The task is to find which of 13 crystals that contain platinum has a mean nearest-neighbour distance of 2.78 Å, within 0.02 Å. We shall calculate the mean nearest-neighbour distance with r2SCAN in VASP 6.6.1, taking one candidate after another. We can make use of the mean atomic mass, which is known for every candidate and given in this table.

```
candidate   structure  mean atomic mass (u)
Pt8SiGe3        P-6m2                 150.6
Al4Pt            Ccce                  60.6
PdPt             R-3m                 150.8
Ta5Pt3Si8          Pm                 107.2
Pt2WMo5         P-4m2                 131.7
Al6CoPt         P-6m2                  52.0
Pd5PtSi2Ge       Amm2                  95.1
Nb3Pt4         I4/mmm                 151.3
Pt6PbSb        P4/mmm                 187.4
PtSnPbC          P3m1                 133.3
MnPt        CsCl type                 125.0
Co2Pt3Si10     I4/mmm                  65.6
ZrTi2PtSi4         Pm                  61.8
```

For crystals that contain platinum, earlier results suggest that the mean nearest-neighbour distance is mostly larger where the mean atomic mass is higher. This is our guide in choosing the next candidate.

1. The search starts with Pd5PtSi2Ge, for which we obtain 2.46 Å.
2. We are below the target, so we go to Pt6PbSb, whose mean atomic mass is higher at 187.4 u. This gives 2.85 Å.
3. That is too high, so we pick a crystal with a lower mean atomic mass: PdPt, whose mean atomic mass is 150.8 u. It gives 2.77 Å.

This is close enough, so this crystal is our answer after three runs.